# Finding the share of F replaced by Cl at which BaF2 (Pnma) reaches a wanted formation energy

We look for the share of F replaced by Cl at which BaF2 (Pnma) has a formation energy of -2.62 eV/atom (to within 0.06 eV/atom), using PBEsol in the unnamed code. Runs can be performed at 0, 37.5, 62.5, 75 and 100 %, but not at any intermediate setting.

We start at 62.5 %, which gives -3.09 eV/atom. Too low so far. To see which way to move, we add a run at 37.5 %, giving -3.37 eV/atom. The result went the wrong way, so the next run is at 100 %. It gives -2.65 eV/atom. This is within the tolerance, so the search ends here after three runs.